## A search for a wanted maximum zone-centre phonon frequency without LO shift among crystals of two elements

The question is which of 14 crystals of two elements has a maximum zone-centre phonon frequency without LO shift of 322 cm⁻¹, within 20 cm⁻¹. The maximum zone-centre phonon frequency without LO shift is calculated for one candidate at a time, with HSEsol in the unnamed code. The table below gives the mean nearest-neighbour distance for each candidate. These values come from earlier calculations.

```
candidate	structure	mean nearest-neighbour distance (Å)
VSi2	Cmcm	2.43
IrMo	Pmma	2.68
SiC	P3m1	1.88
MoB	Cmcm	2.07
V2In	I4/mmm	2.59
V2Ga	I4/mmm	2.53
NiMo	Pmma	2.54
NbS	NiAs type	2.49
NbSi2	Cmcm	2.50
Nb2Ru	I4/mmm	2.73
TiSi2	Cmcm	2.47
MoSi2	Cmcm	2.55
V2Al	I4/mmm	2.53
VCo	CsCl type	2.49
```

Within crystals of two elements, crystals with a larger mean nearest-neighbour distance mostly show a lower maximum zone-centre phonon frequency without LO shift. This comes from earlier results. It guides which candidate we try.

1. First, MoB is calculated. Its maximum zone-centre phonon frequency without LO shift is 709 cm⁻¹.
2. The value is too high. We therefore choose a crystal with a larger mean nearest-neighbour distance. That crystal is NbSi2, with 2.50 Å. It gives 454 cm⁻¹.
3. A linear estimate from the last two results points to a mean nearest-neighbour distance of about 2.72 Å. The closest remaining candidate is Nb2Ru, with 2.73 Å. Its result is 282 cm⁻¹.
4. A straight line through the last two results puts the target at a mean nearest-neighbour distance of about 2.68 Å. Among the remaining candidates, IrMo comes nearest, at 2.68 Å. It gives 232 cm⁻¹.
5. The result for IrMo moved away from the target. This goes against the rule of thumb. So the mean nearest-neighbour distance is not all that counts. The search goes on. Since the result is too low, the next candidate has a smaller mean nearest-neighbour distance. It is V2In, whose mean nearest-neighbour distance is 2.59 Å. The calculation gives 330 cm⁻¹.

V2In meets the target. Its value is 330 cm⁻¹.